Which biaxial strain in the (001) plane puts the strain normal to the plane of GaIn4AsP4 (Cm) at −1.0 %, allowing 0.2 % either way? Runs with PBEsol in VASP 6.6.1 provide the answer. Runs were possible at a fixed set of values, namely -2, -1, +1 and +2 %.

The first run, at −2 %, gives 2.0 %.

A known effect guides the next step: a crystal that is stretched in a plane usually gets thinner across it. The value so far is too high. So the search moves to −1 %. That run gives 1.0 %.

By a linear estimate, the target lies near +1.0 %. The next run uses the closest setting, +1 %. It returns −1.0 %.

That is within the tolerance, so the search ends here.

The runs are gathered in the table that follows. Their order matches the order in which they were made.

```
strain (%)  normal strain (%)
−2                        2.0
−1                        1.0
1                        −1.0
```